Which of the crystals that contain rubidium has the wanted density

This search looks among 10 crystals that contain rubidium for one with a density of 3.01 g/cm³, within 0.05 g/cm³. Candidates are calculated one by one with SCAN in VASP 6.6.1. The following table lists the candidates with their mean atomic mass, known beforehand.

```
candidate      structure  mean atomic mass (u)
Rb2TeI6            Fm-3m                117.77
Cs3RbI4            Im-3m                123.97
Rb2ZrCl6           Fm-3m                 52.76
Rb2TeBr6           Fm-3m                 86.44
Rb2PbPBr            Cmmm                 97.80
RbZn2BH2O3           R32                 30.78
RbPbI2Br          P4/mmm                125.27
Rb2TeCl6           Fm-3m                 56.80
Rb2Se       antifluorite                 83.30
Cs3RbBr4           Im-3m                100.48
```

Among crystals that contain rubidium, a higher mean atomic mass mostly goes with a higher density. This follows from earlier results and guides the search. Cs3RbI4 is the first candidate. It gives 4.35 g/cm³. Too high. A crystal with a lower mean atomic mass is next. Rb2ZrCl6 has 52.76 u and gives 3.02 g/cm³. This is the crystal we were looking for. No more candidates are needed.